The question is which share of Te replaced by S brings the density of WMoTe4 (P-6m2) to 7.99 g/cm³, within 0.09 g/cm³. Each run uses optB88-vdW in CP2K 2026.2. Available settings for runs: 0, 25, 50, 75 and 100 %, and none in between.

Starting at 75 % gives 6.90 g/cm³.

Too low so far. With a single run the direction is unknown, so 100 % is tried next: 6.18 g/cm³.

Wrong direction. The next run, at 50 % on the other side, gives 7.48 g/cm³.

On a straight line through the last two points, the target lies at about 30 %. A run at the nearest setting, 25 %, gives 7.79 g/cm³.

A straight line through the last two runs reaches the target at about 9 %. The nearest available setting, 0 %, gives 8.02 g/cm³.

That is close enough to 7.99 g/cm³, within tolerance, so no further run is made.